# Search over strain along [010] under uniaxial stress for a chosen density of ZrHfO4 (Pc)

The aim was to find the strain along [010] under uniaxial stress at which the density of ZrHfO4 (Pc) reached 8.20 g/cm³, within 0.01 g/cm³. This was determined by calculations with PBEsol in SIESTA. Only the settings 0, +0.8, +1.6 and +2.4 % were open to calculation.

The run at +0.8 % came first and gave 8.26 g/cm³. The result up to this point was too high. Because stretching a crystal usually lowers its density, the setting was changed to +1.6 %. This gave 8.23 g/cm³.

From the last two runs, a linear estimate placed the target at roughly +2.40 %. The nearest setting available was +2.4 %, which gave 8.20 g/cm³. The result lay within the tolerance around the target of 8.20 g/cm³, so no further run was made.